Looking for a band gap of 2.128 eV within 0.200 eV among 10 crystals that contain nitrogen, calculating one candidate at a time with G0W0@PBE in ABINIT. The structures used here were relaxed with r2SCAN first.

For guidance, the mean atomic mass of each candidate, already known:

```
candidate          mean atomic mass (u)
BN (zinc blende)                     12
AlInBN3 (P3m1)                       32
AlGaBN3 (P3m1)                       25
Sc2InN3 (P-3m1)                      41
RbTiCuN2 (P-4m2)                     45
ScN (rock salt)                      29
AlN (P6_3/mmc)                       20
ScAlN2 (P4/mmm)                      25
AlN (zinc blende)                    20
AlBAsN (P3m1)                        32
```

For crystals that contain nitrogen, past results show mean atomic mass and band gap mostly moving in opposite directions: a higher mean atomic mass, a smaller band gap. That steers the search. The first run is BN, giving 6.097 eV. Too high, so we chose AlInBN3, with a higher mean atomic mass of 32 u. It gives 1.984 eV. That matches 2.128 eV within the tolerance, so this is our crystal.